Among 12 crystals that contain cobalt, we look for one that reaches a formation energy of -0.5183 eV/atom, within 0.0500 eV/atom, calculating each candidate with PBEsol in the unnamed plane-wave code. The following table collects the mean nearest-neighbour distance of the candidates, as earlier calculations give it.

```
candidate,mean nearest-neighbour distance (Å)
CoNiPd4 (P4/nmm),2.577
CoPtSiGe (Pmn2_1),2.343
CoCu (P2/m),2.425
Mn2CoRhGe2 (P-6m2),2.419
MgGa6Co6 (P6/mmm),2.464
MgCo3O4 (P3m1),1.929
Hf2CoNi3Si4 (Cm),2.354
In2Co2Au (P3m1),2.554
La2CoCuO6 (R-3),1.999
Ta3Co2Cu (P4/mmm),2.648
Co3Cu3Sn2 (R3m),2.531
Fe6CoNi2Pd2Pt (Cm),2.512
```

To choose among the candidates, the search uses what earlier results show for crystals that contain cobalt, namely that a larger mean nearest-neighbour distance mostly comes with a higher formation energy.

The first candidate, Fe6CoNi2Pd2Pt, gives -0.0294 eV/atom. This is too high, so the next candidate has a smaller mean nearest-neighbour distance: CoPtSiGe, with 2.343 Å. It gives -0.5399 eV/atom. With this result, the search has found the crystal it needs.